At which biaxial strain in the (110) plane does the band gap of ZrHfTi2O8 (P-4m2) come to 2.243 eV, within 0.005 eV? Calculations with PBEsol in VASP 6.6.1 are used to answer this. No runs can be made at settings other than -2.4, -1.6, -0.8 and 0 %.

The search begins at −0.8 %, which gives 2.213 eV. A second run at −2.4 % is needed to establish the direction, since the first value is too low. It gives 2.141 eV.

From a straight line through the two latest points, the target lies at about −0.13 %. At 0 %, the nearest setting, the result is 2.241 eV. With this result the target of 2.243 eV is met within the tolerance, after three runs in total.